This part concerns PdPt3SiGe3 (Pm). Using PBE calculations in CP2K 2026.2, I search for the biaxial strain in the (010) plane at which its in-plane stress is -3.04 GPa, give or take 0.30 GPa. Runs are possible only at -1.6, -0.8, +0.8 and +1.6 %, so the answer has to come from these settings.

My first calculation was at +1.6 %. The result is 2.74 GPa.

The value so far was too high. Since more stretching needs more tensile stress, I moved to -0.8 %, on the side this points to, and obtained -1.50 GPa.

A straight line through the last two runs reaches the target at about -1.67 %. The nearest available setting is -1.6 %, which gives -3.04 GPa.

Since this is within the tolerance, no further runs were needed.

The runs described in this report are summarised below in the order they were made.

| strain (%) | in-plane stress (GPa) |
|---|---|
| 1.6 | 2.74 |
| -0.8 | -1.50 |
| -1.6 | -3.04 |